Selecting from crystals of space group Pnma by volume per atom

Target: a volume per atom of 18.193 Å³, within 0.600 Å³, among 9 crystals of space group Pnma. Candidates are run one by one with PBEsol in VASP 6.6.1.

Each candidate's mean atomic mass is known beforehand, as listed below.

| candidate | mean atomic mass (u) |
|---|---|
| PbCO3 | 53 |
| Li3PO4 | 14 |
| Mg2Hg | 83 |
| MgHfO3 | 50 |
| MoP | 63 |
| LiInTe | 83 |
| MgH2 | 9 |
| KPbBr3 | 97 |
| GeSe | 76 |

Earlier results show a pattern for crystals of space group Pnma. Those with a higher mean atomic mass mostly also have a larger volume per atom, which guides the next pick.

The search starts with PbCO3, which gives 13.296 Å³.

Below the target. A higher mean atomic mass is tried with GeSe (76 u), which gives 21.670 Å³.

The last two results, on a straight line, call for a mean atomic mass near 66 u. MoP comes closest with 63 u and gives 14.174 Å³.

After three runs, the search stops without a result. The results so far and the rule behind the search put the mean atomic mass of the wanted crystal between 63 u and 76 u. No untried candidate lies in that range. The closest result was GeSe, with 21.670 Å³.